Calculations at the PBE level with VASP were used to find the pressure for which the density of AlCu2Ag (F-43m) equals 7.795 g/cm³ to within 0.020 g/cm³. The available settings are restricted to 0, 1.5, 3 and 6 GPa.

A first run at 0 GPa gave 7.691 g/cm³. The value obtained so far was too low. Since pressure raises the density, the search moved to 1.5 GPa, which gave 7.786 g/cm³. This is within the tolerance, and the search was therefore ended.